This report covers a search among 13 crystals of space group P-43m for a volume per atom of 24.6 Å³ within 0.8 Å³. Each candidate is calculated separately with PBEsol in the unnamed code.

Values of mean atomic mass, available for all candidates, are given in the following table.

| candidate | mean atomic mass (u) |
|---|---|
| Ge3C5 | 34.74 |
| GaIn3P4 | 67.26 |
| Ga3In5Pd4 | 100.75 |
| Ga3AlAs4 | 66.98 |
| CdHg3Te4 | 153.07 |
| Cd4SeS3 | 78.10 |
| Si3Sn5 | 84.73 |
| Mg3Cu3As4 | 56.32 |
| Li3CrS4 | 25.13 |
| MgHg3Te4 | 142.06 |
| CuAg3Br4 | 88.35 |
| ZrSn3C4 | 61.92 |
| Ti4Ni3PtGe4 | 71.10 |

For crystals of space group P-43m, earlier results link a higher mean atomic mass to a mostly larger volume per atom. The next candidate is chosen on that basis. The first candidate is Cd4SeS3. Its volume per atom comes out as 25.5 Å³. Above target. The next candidate, GaIn3P4, has a lower mean atomic mass of 67.26 u and returns 24.0 Å³. That matches the target of 24.6 Å³, so this crystal is the one sought. The search is complete after two runs.